For Al2SeS (single layer) we are looking for the biaxial strain in its plane that gives a film height of 4.75 Å, with a tolerance of 0.01 Å. The calculations use PBEsol in Quantum ESPRESSO 7.5. Keep in mind that runs are possible only at 0, +1, +2 and +3 %, and at no other setting.

The first run is at 0 %, and it gives 4.83 Å.
Starting at the edge of the available settings gave a value above what we want. Nothing lies past that edge, so the search can only continue inward, with +1 %. That run gives 4.79 Å.
Putting a straight line through the last two results puts the target at roughly +2.0 %. The closest setting is +2 %, and there we get 4.76 Å.
This result is close enough to the target of 4.75 Å, which ends the search.